At which biaxial strain in the (100) plane does the volume per atom of NbN (I4_1md) reach 11.284 Å³, within 0.030 Å³? This is answered here by calculations with PBE in VASP 6.6.1. For reference, the available settings are -2, -1, 0, +1 and +2 %, and no others.

At 0 %, the first calculation yields 10.937 Å³. The current value is too low. From physics, stretching a crystal usually gives it more volume, so the search steps to +2 %. This gives 11.293 Å³. This lies within the tolerance, so the search ends after two runs.